# Screening crystals that contain oxygen for a given density

The goal is a crystal with a density of 5.14 g/cm³. A deviation of up to 0.10 g/cm³ is accepted. There are 13 crystals that contain oxygen to choose from. We calculate them one by one with MACE-MPA-0 in MACE.

The table below gives the known mean atomic mass of each candidate.

| candidate | structure | mean atomic mass (u) |
|---|---|---|
| NbSnPb2O6 | Pmm2 | 72 |
| CaLa2MnO6 | R-3 | 47 |
| Mg3CdSn2O8 | Imm2 | 39 |
| ZnCdO2 | Pmc2_1 | 52 |
| CdSnO3 | Pca2_1 | 56 |
| LiMg6FeO8 | P4/mmm | 21 |
| ZrHfO4 | Cmmm | 56 |
| Y3Sc2In3O12 | R3 | 45 |
| CuSiO3 | R32 | 28 |
| LiNiO2 | I4_1/amd | 24 |
| ZrNbO4 | Pmc2_1 | 41 |
| Ba2ZrTaO6 | P4/mmm | 64 |
| Ba3CaRu2O9 | P-3m1 | 53 |

Earlier work on crystals that contain oxygen shows a trend. A higher mean atomic mass mostly comes with a higher density. The next candidate is chosen with this in mind.

Ba3CaRu2O9 is calculated first. It gives 6.08 g/cm³.

The result is too high. We turn to a lower mean atomic mass and choose ZrNbO4 (41 u). It yields 5.89 g/cm³.

This is too high. So a crystal with a lower mean atomic mass is next: CuSiO3, with a mean atomic mass of 28 u. It gives 5.12 g/cm³.

This crystal meets the target of 5.14 g/cm³. No more candidates need testing.